# Searching crystals that contain zirconium for a chosen volume per atom

Which of 11 crystals that contain zirconium has a volume per atom of 15.695 Å³, within 0.400 Å³? We calculate the volume per atom one candidate at a time with PET-OMat-S in UPET.

The candidates and their known mean atomic masses:

| candidate | mean atomic mass (u) |
|---|---|
| ZrNb4VN6 (P3m1) | 49.8 |
| Zr2HfSe6 (Immm) | 92.8 |
| ZrTiO4 (P-42_1m) | 33.8 |
| Zr3Al (Cu3Au type) | 75.2 |
| Zr2NbMo3N6 (P3m1) | 53.9 |
| ZrTi2TaSi4 (Pmmm) | 60.0 |
| ZrCuSi2 (P4/nmm) | 52.7 |
| Zr2HfTiO8 (Pmm2) | 44.7 |
| Li5ZrP3 (C2/c) | 24.3 |
| Zr2TiTaN2 (Amm2) | 73.2 |
| Zr3Hf5Si8 (C2) | 86.9 |

For crystals that contain zirconium, earlier results link a higher mean atomic mass mostly to a larger volume per atom. We pick candidates with this in mind.

1. Zr2NbMo3N6 comes first. Its volume per atom is 11.012 Å³.
2. That is too low, so we take a crystal with a higher mean atomic mass: Zr3Al, with 75.2 u. It gives 21.048 Å³.
3. A linear estimate from the last two results suggests a mean atomic mass of roughly 63.8 u. The closest remaining candidate is ZrTi2TaSi4 (60.0 u), which yields 15.967 Å³.

This meets the target 15.695 Å³, so this crystal is the one we look for. The search ends after three runs.